### Pressure as a control on the maximum zone-centre phonon frequency without LO shift of HfN (rock salt)

This exercise finds the pressure giving HfN (rock salt) a maximum zone-centre phonon frequency without LO shift of 494 cm⁻¹, within 1 cm⁻¹. All runs are SCAN calculations in VASP 6.6.1. The choice of settings is limited to 0, 1.5, 3 and 6 GPa.

A first run at 0 GPa returns 489 cm⁻¹. The first result, taken at an end of the range, was too low. This leaves only one direction open. Running with 3 GPa gives 499 cm⁻¹. The linear estimate from the last two runs is about 1.5 GPa. We use the closest setting, 1.5 GPa, and get 494 cm⁻¹. The deviation from the target of 494 cm⁻¹ is within the tolerance, so no further runs are needed.